**The band gap of Al2TeSe (single layer) as a function of share of Te replaced by S**

At which share of Te replaced by S does the band gap of Al2TeSe (single layer) reach 2.17 eV, within 0.03 eV? We answer this with HSE06+D3(BJ) calculations in VASP 6.6.1. Structure relaxation was done separately, with PBEsol, before these runs. The calculations can be set up for the following settings and no others: 0, 33.3, 66.7 and 100 %.

A first run at 66.7 % returns 2.75 eV.
Too high, but a single point does not tell the direction. The second run, at 33.3 %, gives 2.69 eV.
The last step went the right way but not far enough. The next run, at 0 %, gives 2.18 eV.
This meets the target of 2.17 eV within the tolerance, and the search stops.